Problem: which of 17 films with (010) faces has an ionisation energy of 8.42 eV, within 0.20 eV? The ionisation energy is calculated with HSEsol in VASP, one candidate at a time. The crystal structures had been relaxed with PBE beforehand.

The table gives the band gap of the candidates, taken from earlier calculations.

| candidate | crystal structure | film | band gap (eV) |
|---|---|---|---|
| YScInN3(010) | Imm2 | 9.5 Å | 2.358 |
| SiGe(010) | Cm | 6.0 Å, H-capped | 2.096 |
| Li4SiGeS6(010) | Cm | 5.9 Å | 3.470 |
| Cu2SnS3(010) | Cc | 17.4 Å | 0.737 |
| BiSb3Te3Se3(010) | Cm | 8.3 Å | 1.424 |
| CsPbI3(010) | Pnma | 4.9 Å | 3.808 |
| CaV2O6(010) | C2/m | 7.3 Å | 4.411 |
| Al3InSb2P2(010) | Cm | 8.4 Å | 1.709 |
| YScAlInN4(010) | Cm | 8.8 Å | 2.238 |
| SiO2(010) | Pna2_1 | 14.2 Å | 5.354 |
| YSc3In3Bi2N9(010) | – | 7 Å, Bi at the surface | 1.246 |
| Al5SbAs3P(010) | Imm2 | 8.2 Å | 1.433 |
| TiO2(010) | Pbca | 13.9 Å | 3.659 |
| AgBiS(010) | Pnma | 4.4 Å | 0.854 |
| SiGeSn(010) | Cm | 4.2 Å, H-capped | 2.558 |
| MgHf2O5(010) | Cmcm | 10.3 Å | 5.051 |
| KYC4(010) | C2/m | 9.7 Å | 3.550 |

Among films with (010) faces, a larger band gap has mostly gone with a higher ionisation energy in earlier results. The search uses this as a guide.

First candidate: YScInN3(010), with 4.57 eV. Since the value is below the target, we move to a larger band gap and take SiO2(010), whose band gap is 5.354 eV. The result is 9.36 eV. Fitting a straight line to the last two results gives a band gap of roughly 4.766 eV. Of those left, MgHf2O5(010) (5.051 eV) is nearest, and its value is 8.36 eV. The result is within the tolerance, so this is the crystal that was looked for.